Target: a mean nearest-neighbour distance of 2.64 Å, within 0.01 Å, among 10 crystals of space group Pm that contain silver. Candidates are calculated sequentially with r2SCAN in VASP 6.6.1.

Below, the candidates are listed together with their mean atomic mass, which is known beforehand.

```
candidate   mean atomic mass (u)
Cu2AgSn                     88.4
AlAg                        67.4
Ag6AsPTe8                  110.9
NiCuAg4Sn2                  98.9
Ag6AsPS8                    63.1
AlInAg2Se4                  84.2
Cu3Ag3Sn2                   94.0
InAg                       111.3
Ag6AsPSe8                   86.6
InCu2Ag                     87.4
```

Among crystals of space group Pm that contain silver, a higher mean atomic mass has mostly gone with a larger mean nearest-neighbour distance in earlier results. The search uses this to decide which candidate to try.

The calculation for InAg, the first candidate, yields a mean nearest-neighbour distance of 2.88 Å. Too high. The next choice is Cu2AgSn, whose mean atomic mass of 88.4 u is lower, and it yields 2.68 Å. From the last two results, a linear estimate places the target at about 83.8 u in mean atomic mass. Among those left, AlInAg2Se4 is nearest, with 84.2 u, and returns 2.47 Å. A straight line through the last two results puts the target at a mean atomic mass of about 87.6 u. Of the remaining candidates, InCu2Ag comes closest (87.4 u), and it gives 2.64 Å. As this falls within the tolerance, the search ends with this crystal after four runs.